The aim is to find the biaxial strain in the (0001) plane at which Nb3MoN4 (P-6m2) has a density of 8.361 g/cm³, within 0.009 g/cm³. The density is calculated with rev-vdW-DF2 in VASP. Runs are possible only at the following settings: 0, +0.5, +1 and +1.5 %.

The search starts at 0 %, which gives 8.539 g/cm³. With the result too high, the search turns to the side indicated by physics: stretching a crystal usually lowers its density. Accordingly, +0.5 % is run next and returns 8.481 g/cm³.

The last two runs define a straight line that meets the target at about +1.53 %. At +1.5 %, the nearest setting available, the result is 8.363 g/cm³. The result matches 8.361 g/cm³ within the tolerance. The search ends here.

The following table records each run in the sequence in which it was performed.

```
strain (%)  density (g/cm³)
0                     8.539
0.5                   8.481
1.5                   8.363
```